# Search over biaxial strain in the (001) plane for the birefringence of GeC (zinc blende)

The biaxial strain in the (001) plane giving GeC (zinc blende) a birefringence of -0.0817 (within 0.0040) is sought. Each run uses LDA in Quantum ESPRESSO 7.5. Geometry from a prior relaxation with PBEsol. Runs are available only at 0, +1, +2 and +3 %.

First run at +1 % gives -0.0271. Value too high. Probe at 0 % to find the direction: 0.0000. A line through the last two results gives about +3.0 %. Nearest setting is +3 %, result -0.0803. This is within the tolerance around the target of -0.0817, so the search ends here after three runs.